# Screening crystals that contain tin by maximum zone-centre phonon frequency without LO shift

Goal: a maximum zone-centre phonon frequency without LO shift of 1024.7 cm⁻¹, within 30.0 cm⁻¹, among 11 crystals that contain tin. Candidates are calculated singly with PET-OMAD-S+D3(BJ) in UPET. For all candidates, the mean atomic mass is known in advance:

```
candidate            mean atomic mass (u)
BaSn2PbO6 (Amm2)                    67.79
Rb2GeSnBr6 (P4/mmm)                 84.17
CsRbSn2Cl6 (P4/mmm)                 66.85
SnC (zinc blende)                   65.36
Mg2SiSnN4 (I-4)                     31.43
SnS2 (rutile)                       60.94
Sn3N4 (P6_3/m)                      58.88
Cs2Sn2Br3Cl3 (P4mm)                 84.93
WSnO5 (I4mm)                        54.65
SnBiSbSe4 (I-4m2)                  109.33
Si4SnC5 (R3m)                       29.11
```

Earlier results hold a useful trend for crystals that contain tin. Their maximum zone-centre phonon frequencies without LO shift mostly fall as their mean atomic masses rise, so a higher mean atomic mass points to a lower maximum zone-centre phonon frequency without LO shift, and this guides the choice. First comes BaSn2PbO6, whose maximum zone-centre phonon frequency without LO shift is 704.6 cm⁻¹. Below the target: the next choice is WSnO5, with a lower mean atomic mass of 54.65 u, giving 1022.7 cm⁻¹. That meets the tolerance. The search ends here after two runs.